**The hunt through crystals that contain indium for a given density**

Among 13 crystals that contain indium, we look for one whose density is 7.410 g/cm³, give or take 0.100 g/cm³, using PBEsol in VASP to calculate one candidate after another.

What is known in advance is the mean atomic mass of each candidate, given in the following table.

```
candidate,mean atomic mass (u)
Ga4InSb5 (I-4m2),100.3
Al3InP4 (Pm-3m),40.0
ScAl4Ga2InO12 (Pm),30.0
InAu9Sn2 (P2),177.1
YSc3InN5 (Imm2),40.9
InB2N3 (C2/m),29.7
Al2GaInTe2Se2 (C2),81.5
Li7InO4 (Pmmm),18.9
InSn3 (Fm-3m),117.7
GaIn2N3 (Cmcm),56.9
InNiBr3 (Pnma),82.6
MgIn2O4 (spinel),45.4
In2CO (P3m1),64.4
```

A pattern from earlier results for crystals that contain indium helps here: those whose mean atomic mass is higher mostly have a density that is higher.

1. First up is InB2N3, which gives 4.247 g/cm³.
2. The result is too low. Aiming higher, we pick a candidate with a higher mean atomic mass, namely In2CO with 64.4 u, and obtain 6.536 g/cm³.
3. A straight line through the last two results puts the target at a mean atomic mass of about 77.6 u. Of the crystals left, Al2GaInTe2Se2 comes nearest, at 81.5 u, and gives 5.246 g/cm³.
4. Here the rule of thumb fails: Al2GaInTe2Se2 takes the result away from the target. Clearly the mean atomic mass is not the whole story, and the search goes on. Since the result is too low, the search turns to InSn3, whose mean atomic mass is higher at 117.7 u. Its result is 7.420 g/cm³.

The value lies within the tolerance, which makes this crystal the answer to the search.